# Tuning the volume per atom of Sc4InN5 (C2/m) by biaxial strain in the (001) plane

Using VASP with r2SCAN, runs at several values of the biaxial strain in the (001) plane are made until the volume per atom of Sc4InN5 (C2/m) is within 0.03 Å³ of 12.06 Å³. Runs are available only at the following settings: -1, 0, +1 and +2 %.

The search starts at 0 %, which gives 11.72 Å³.

Going to +1 % is the natural next step, because the value is too low and stretching a crystal usually gives it more volume. The run at +1 % gives 11.88 Å³.

The last two runs, joined by a straight line, give an estimate of about +2.1 %. The next run therefore goes to +2 %, the nearest available setting, giving 12.05 Å³.

That is within the tolerance of the target, so the search ends after three runs in total.

Here is the full list of runs, kept in the order in which they were made.

\begin{tabular}{lr}
\hline
strain (\%) & volume per atom (Å³) \\
\hline
0 & 11.72 \\
1 & 11.88 \\
2 & 12.05 \\
\hline
\end{tabular}